**Picking one of the crystals that contain arsenic by its volume per atom**

We look for a volume per atom of 15.0 Å³, within 0.4 Å³, among 11 crystals that contain arsenic. The volume per atom is calculated with r2SCAN in VASP, one candidate at a time. Here is the mean atomic mass of each candidate. These values are already known.

| candidate | mean atomic mass (u) |
|---|---|
| Ga2BAs3 (P3m1) | 62.50 |
| B2As3 (P-3m1) | 49.28 |
| GaInAs2 (P-4m2) | 83.60 |
| In4SbAs3 (P-4m2) | 100.73 |
| Ga3AsP2 (P3m1) | 57.67 |
| Al2As (P4/nmm) | 42.96 |
| Ga2AsN (R3m) | 57.09 |
| Ga4Sb3As (P3m1) | 89.89 |
| Al3InAs4 (P-43m) | 61.93 |
| Y2AsN (R-3m) | 66.69 |
| CdGeAs2 (I-42d) | 83.72 |

Among crystals that contain arsenic, a higher mean atomic mass mostly goes with a larger volume per atom, according to earlier results. That helps us pick the next candidate. First up is GaInAs2, with a volume per atom of 25.5 Å³. This is too high, so we go to a crystal with a lower mean atomic mass. That is B2As3, with 49.28 u. Its result is 15.1 Å³. It meets the target within the tolerance. We have found our crystal.